**Worked example: choosing from crystals that contain tantalum by Young's modulus**

Worked exercise: from a list of 14 crystals that contain tantalum, identify one with a Young's modulus of 411.71 GPa, give or take 10.00 GPa. The calculations use PET-OMAD-S in UPET and are done one by one.

From earlier calculations, the formation energy of each candidate is already known, as listed below.

| candidate | structure | formation energy (eV/atom) |
|---|---|---|
| TiTa2NbRu4 | Cmmm | -0.384 |
| TaNbC2 | P4/nmm | -0.662 |
| TaV2N3 | R32 | -1.366 |
| Ti4Ta3VC8 | C2/m | -0.840 |
| HfTaC2 | C2/m | -0.900 |
| TiTaCu2 | Pmmm | 0.009 |
| ZrTiTa2W2 | Pmna | 0.173 |
| Ta5Pt3Si8 | Pm | -0.462 |
| Ta3Nb | Cmmm | 0.002 |
| TaNbSi2Ge2 | Cm | -0.406 |
| ZrTiTa2W2 | Pmma | 0.171 |
| ZrTaNb2N4 | P-6m2 | -1.476 |
| TaSi2C3 | I-4m2 | 0.024 |
| TaMo | P4/nmm | -0.116 |

Earlier results for crystals that contain tantalum show that those with a higher formation energy mostly have a lower Young's modulus. We use this to guide the choice.

1. The first candidate is TaNbSi2Ge2, whose Young's modulus comes out at 244.74 GPa.
2. That is too low, so we turn to a crystal with a lower formation energy: HfTaC2, whose formation energy is -0.900 eV/atom. It gives 418.49 GPa.

That matches the target of 411.71 GPa, so this crystal is the one sought.